The following runs, performed with rev-vdW-DF2 in VASP, seek the biaxial strain in the (0001) plane that brings the volume per atom of NiCl2 (R-3m) to 19.64 Å³, with a tolerance of 0.05 Å³. Calculations are available only at the following settings: -2, -1, 0, +1 and +2 %.

The first run, at 0 %, gives 19.41 Å³. So far the result is too low. It is known that stretching a crystal usually gives it more volume. The search therefore moves to +1 %, which yields 19.67 Å³. This is close enough to the target of 19.64 Å³ to satisfy the tolerance. The search therefore ends, having required two runs.